The question is which of 10 crystals that contain oxygen has a formation energy of −2.736 eV/atom, within 0.050 eV/atom. I calculated the formation energy for one candidate at a time, with LAK in VASP.

I looked up the volume per atom for each candidate in earlier calculations. The table below lists them.

```
candidate	volume per atom (Å³)
YScO3 (P3m1)	12.7
Hf2SiGeO8 (I-4m2)	11.3
ZrTiPb2O6 (I4mm)	14.1
MgTi2O5 (Cmcm)	11.6
HfSiO4 (I4_1/amd)	10.8
Ag6SbAsO8 (P23)	15.8
ScInO3 (R3m)	13.2
LiNbO3 (R-3)	11.5
KYTi2O6 (Amm2)	12.0
KYSn2O6 (Amm2)	13.4
```

Earlier results tell us something about crystals that contain oxygen. When the volume per atom is larger, the formation energy is mostly higher too. I relied on that.

1. Ag6SbAsO8 came first. Its formation energy is −0.906 eV/atom.
2. That is too high. So the next candidate has a smaller volume per atom: YScO3, at 12.7 Å³. It gives −3.796 eV/atom.
3. From the last two runs, a linear estimate gives a volume per atom of roughly 13.8 Å³. ZrTiPb2O6 has 14.1 Å³, the nearest of those left. The result is −2.740 eV/atom.

That matches the target of −2.736 eV/atom. The search ends with this crystal, after three runs.